# Screening crystals of four elements for a target effective electron mass

Which of 13 crystals of four elements has an effective electron mass of 0.273 mₑ, within 0.020 mₑ? We calculated the effective electron mass with PBEsol in the unnamed plane-wave code, one candidate at a time. The minimum direct gap of each candidate, known from earlier calculations, is listed in the following table.

| candidate | minimum direct gap (eV) |
|---|---|
| Al2Cu2TeS3 (C2) | 1.1 |
| ZrSiGe2O6 (Pmm2) | 2.3 |
| Hf2CoCuGe2 (R3m) | 1.0 |
| YNbPb2O6 (Fm-3m) | 2.2 |
| Zn6Te3Se2S (P3m1) | 0.4 |
| ZnCdSi2As4 (I-4) | 0.8 |
| AlIn5As3P3 (P3m1) | 0.3 |
| LaYAl2O6 (R32) | 4.6 |
| Sr2LaTaO6 (Pmm2) | 2.6 |
| LiAlCd2Se4 (I-42m) | 1.6 |
| LuAl2GaO6 (R3) | 4.3 |
| YSc4InN6 (Pm) | 0.5 |
| ZrHfSi2S8 (I-4m2) | 1.7 |

The choice of candidates was guided by earlier results for crystals of four elements, in which a larger minimum direct gap mostly goes with a larger effective electron mass.

The search started with LiAlCd2Se4, whose effective electron mass comes out as 0.155 mₑ.

Since the result is too low, YNbPb2O6, whose minimum direct gap is larger at 2.2 eV, was calculated next, giving 0.272 mₑ.

As this value matches the target within the tolerance, the search ends with this crystal, after two runs in total.